This section describes a search among 11 crystals that contain antimony for a density of 3.45 g/cm³, within a tolerance of 0.20 g/cm³. Each candidate was calculated in turn with PBEsol as implemented in GPAW.

The following table gives the known mean atomic mass of each candidate.

| candidate | structure | mean atomic mass (u) |
|---|---|---|
| SrSb2O6 | P-31m | 47.46 |
| AlGa3Sb4 | Cm | 90.40 |
| Ba2SbI | P3m1 | 130.83 |
| Ce2GaSb4As | I4mm | 113.99 |
| Mg4GaSb | R-3m | 48.12 |
| ZnSiSbP | I2_12_12_1 | 61.55 |
| Mg3SbP | P3m1 | 45.13 |
| CaPb2SbP | P3m1 | 121.44 |
| SrZn2SbP | P3m1 | 74.22 |
| Au4SiSnSb4 | Amm2 | 142.17 |
| Cu3SbTe4 | Fmm2 | 102.85 |

The choice is guided by earlier results for crystals that contain antimony: those with a higher mean atomic mass mostly also have a higher density.

The search begins with CaPb2SbP. Its density is 6.81 g/cm³.

Since the result is too high, we moved to a lower mean atomic mass and calculated ZnSiSbP (61.55 u), obtaining 4.53 g/cm³.

This is too high, so the next candidate should have a lower mean atomic mass. We chose Mg3SbP, with a mean atomic mass of 45.13 u, which gives 3.35 g/cm³.

This crystal satisfies the target of 3.45 g/cm³, which ends the search.